A search is made among 11 crystals that contain indium for a band gap of 0.975 eV, within 0.080 eV. One candidate at a time is calculated, with PBE in CP2K. Structures were relaxed beforehand with PBEsol, not with the method used here.

The candidates, with their known mean atomic mass:

| candidate | structure | mean atomic mass (u) |
|---|---|---|
| BaHfIn2O6 | P4/mmm | 64.1 |
| AlGaIn4Sb2As4 | P3m1 | 91.6 |
| Sc6AlInN8 | Cm | 32.7 |
| In2SnO5 | Pnma | 53.5 |
| LiInO2 | I4_1/amd | 38.4 |
| In5Ni6Cu | Pmm2 | 82.5 |
| Hf3InN4 | Pm-3m | 88.3 |
| ScInO3 | P6_3/mmc | 41.6 |
| Sc3InN4 | P4/mmm | 38.2 |
| In5As2P3 | Imm2 | 81.7 |
| InMo4Se8 | F-43m | 87.0 |

Earlier results for crystals that contain indium show that those with a higher mean atomic mass mostly have a smaller band gap. This was used to guide the choice.

The search starts with Hf3InN4, for which a band gap of 0.000 eV is obtained. The value lies below the target. A lower mean atomic mass is therefore sought, and BaHfIn2O6, at 64.1 u, gives 1.024 eV. The target of 0.975 eV is met by this crystal. The search is complete after two runs.